## Finding the biaxial strain in the (001) plane that gives Sc3InN4 (Pm-3m) a desired band gap

The question here is at which biaxial strain in the (001) plane the band gap of Sc3InN4 (Pm-3m) reaches 0.340 eV, within 0.010 eV. Calculations with WC in SIESTA 5.4.2 are used to answer it. Calculations are available only at the following settings: -2.4, -1.6, -0.8 and 0 %.

Starting at 0 %, the result is 0.416 eV. Starting at the limit of the range, the first run gave too high a value. The remaining settings all lie on one side of it. Of these, −0.8 % comes next. Its run gives 0.345 eV. This is within the tolerance, so the search ends here after two runs.